This section searches for the biaxial strain in the (11-20) plane that brings the minimum direct gap of CdSnO3 (R-3) to 0.91 eV, to within 0.02 eV, using PBEsol calculations in ABINIT 10.8.3. For this question the available settings are 0, +1.5, +3 and +4.5 %. No other values can be computed.

A first run is made at 0 %. It gives 1.14 eV.

The search began at the edge of the available settings, where the result came out too high. This leaves one direction open, and the run with +1.5 % gives 1.03 eV.

A linear estimate from the last two results places the target near +3.1 %, so the next run is at +3 %, the closest setting. It gives 0.92 eV.

This meets the target of 0.91 eV within the tolerance, and no further runs are needed.